### Al2AsP (P3m1): search over biaxial strain in the (0001) plane for a target band gap

I am searching for the biaxial strain in the (0001) plane that brings the band gap of Al2AsP (P3m1) to 1.74 eV, within 0.02 eV. Each run is a G0W0@LDA calculation in ABINIT 10.8.3. The crystal structures had been relaxed with PBE before these calculations. The settings open to me are 0, +1.2, +2.4 and +3.6 %, and nothing else.

Run 1 at 0 %: 2.20 eV. My starting point was already at the end of the range, and the result there was too high. That leaves only one direction to go, so the next run was +2.4 %, which gave 1.95 eV. A straight line through the last two runs reaches the target at about +4.4 %. The nearest setting available is +3.6 %, which gives 1.74 eV. That meets the target: +3.6 % gives 1.74 eV, after three runs in total.